# Searching crystals of two elements for one with the wanted minimum direct gap

I looked for one of 8 crystals of two elements with a minimum direct gap of 3.683 eV within 0.100 eV, calculating the candidates one by one with QSGW in VASP. Bear in mind that the structures were relaxed with a different method, PBEsol, before these runs. The table below lists each candidate together with its mean atomic mass, known beforehand.

\begin{tabular}{lr}
\hline
candidate & mean atomic mass (u) \\
\hline
In2O3 (R-3c) & 56 \\
ZnO (rock salt) & 41 \\
CdS (wurtzite) & 72 \\
TlCl (rock salt) & 120 \\
Ga2O3 (R-3c) & 37 \\
MgO (rock salt) & 20 \\
Y2Se3 (P-3m1) & 83 \\
ZnS (wurtzite) & 49 \\
\hline
\end{tabular}

Within crystals of two elements, earlier results point to a smaller minimum direct gap for those with a higher mean atomic mass in most cases, so I used that as a guide.

I started with Y2Se3, which came out at 2.614 eV.

The value falls short, which calls for a lower mean atomic mass. CdS, with 72 u, gave 2.871 eV.

Drawing a straight line through the two latest results gives about 37 u for the mean atomic mass. Ga2O3, at 37 u, is the nearest of the remaining crystals, and its result was 6.247 eV.

Fitting a straight line to the last two results gives a mean atomic mass of 64 u or so for the target. Among the rest, In2O3 is closest at 56 u, and its value came to 3.638 eV.

This crystal fits the target, so no further candidates needed checking.